For Li2InNi (F-43m), I searched for the thickness of a film with (110) faces that gives a mean nearest-neighbour distance of 2.569 Å, within 0.002 Å. The runs used PBEsol in VASP 6.6.1. I can only run it at 4.3, 6.5, 8.7 and 10.8 Å.

Starting at 8.7 Å, I got 2.560 Å. This is too low. I needed a second point to see the direction. At 10.8 Å I get 2.568 Å. This is close enough to 2.569 Å. The search ends after two runs.